# Finding the right band gap among crystals that contain gallium

The goal was to find, among 8 crystals that contain gallium, a crystal with a band gap of 1.888 eV, give or take 0.200 eV. Candidates were calculated one by one with HSE06 in VASP. The structures used here had first been relaxed with r2SCAN. Before the search, the mean atomic mass was on hand for all candidates:

```
candidate	structure	mean atomic mass (u)
AlGa6Sb4N3	R3m	69.60
AlGa2As2P	P3m1	57.87
Ga2S3	Imm2	47.13
GaInAs2	Fd-3m	83.60
AlGaBP3	P3m1	33.41
AlGa3O6	R3	33.21
NbGaPt	half-Heusler	119.24
GaPbBO4	Pnma	50.25
```

The choice of candidates drew on a pattern seen earlier in crystals that contain gallium: where the mean atomic mass was higher, the band gap was mostly smaller. The search began with AlGa6Sb4N3, which gave 0.000 eV. With the result too low, the next pick was Ga2S3, whose mean atomic mass was lower at 47.13 u. It gave 2.641 eV. Fitting a straight line to the two latest results gave a mean atomic mass of about 53.54 u. The nearest remaining candidate, GaPbBO4 with 50.25 u, yielded 4.300 eV. The value for GaPbBO4 ended up further from the target, so the mean atomic mass evidently did not settle everything. The search proceeded. With the result too high, the next pick was AlGa2As2P, whose mean atomic mass was higher at 57.87 u. It gave 1.948 eV. That was close enough to 1.888 eV, so this crystal was the one the search had been looking for. It took four runs.